We want to find the biaxial strain in the (001) plane that brings the mean nearest-neighbour distance of In3SbAsP (Cm) to 2.6319 Å, within 0.0009 Å. The mean nearest-neighbour distance is calculated with PET-MAD-S 1.6, using UPET. Calculations can be run only at the following settings: 0, +0.75, +1.5 and +2.25 %.

At 0 %, the first calculation gives 2.6201 Å. So far the result is too low. It is known that stretching a crystal usually moves its atoms apart, and this points to +1.5 % as the next setting. That run gives 2.6313 Å. The value falls within the tolerance of the target, which completes the search in two runs.